# Searching among films that contain lanthanum for a wanted ionisation energy

Among 11 films that contain lanthanum, I searched for the one whose ionisation energy is 5.285 eV, with a tolerance of 0.100 eV. I calculated the ionisation energy for each candidate in turn using PBEsol in the unnamed code.

For each candidate, the mean nearest-neighbour distance is known from earlier calculations, as shown in the following table.

| candidate | crystal structure | film | mean nearest-neighbour distance (Å) |
|---|---|---|---|
| LaBiTeO2(100) | I4mm | 4.0 Å | 2.3427 |
| LaAs2(001) | P2_1/c | 15.2 Å | 2.6617 |
| KLaTi2O6(100) | I-42m | 10.9 Å | 1.9892 |
| LaNbO4(101) | I4_1/a | 14.6 Å | 1.9512 |
| LaSi(010) | Pnma | 4.0 Å | 2.6743 |
| LaGdO3(11-20) | – | 7 Å, La at the surface | 2.2622 |
| LaSbO4(010) | Pbcn | 19.4 Å | 2.0362 |
| LaNiBi(110) | half-Heusler | 4.7 Å | 2.4978 |
| LaTaSiGeO8(100) | I-4m2 | 6.9 Å | 1.7812 |
| Li7La3Cu2Bi6(10-10) | – | 12 Å, Cu at the surface | 2.7477 |
| La5As4P(100) | Immm | 4.3 Å | 2.8105 |

Since earlier results for films that contain lanthanum show that a larger mean nearest-neighbour distance mostly means a lower ionisation energy, I used the mean nearest-neighbour distance to decide where to look next. My first calculation was for LaTaSiGeO8(100), with a result of 7.163 eV. To bring the result down, I went to LaGdO3(11-20), which has a larger mean nearest-neighbour distance (2.2622 Å). Its result was 3.645 eV. Using the last two results for a linear estimate, I expected the target at a mean nearest-neighbour distance of about 2.0380 Å. Among the remaining crystals, LaSbO4(010) with 2.0362 Å was the nearest, and its result was 5.321 eV. This crystal matches the target of 5.285 eV within the tolerance, which ended my search.